Out of 10 crystals that contain tungsten, we look for one with a shear modulus of 72.3 GPa, within 2.0 GPa, and compute the shear modulus one candidate at a time with SevenNet-0 in SevenNet.

Earlier calculations tell us the formation energy of all the candidates. Let us write them down.

```
candidate  structure  formation energy (eV/atom)
MnFe4W        P6_3mc                     -0.0446
HfTa2W4N7       C2/m                     -0.6593
ZrTiW2Si4       Pmm2                     -0.3810
TiW3C2      P6_3/mmc                      0.0293
CoNiW2          Pmmm                     -0.0083
Ti4W2CN        P-3m1                     -0.7205
WSi2          I4/mmm                     -0.4111
W2MoN3          Imm2                     -0.2866
V2CrWN4        P-3m1                     -0.7222
TaW2Mo         F-43m                     -0.2252
```

We lean on a trend from earlier results. In crystals that contain tungsten, the ones with a higher formation energy mostly show a lower shear modulus, and that tells us where to look. Our first calculation, for Ti4W2CN, gives a shear modulus of 64.4 GPa. The result is below the target, so we go for a lower formation energy. With V2CrWN4, at -0.7222 eV/atom, we get 72.9 GPa. This crystal meets 72.3 GPa, and we need to look no further.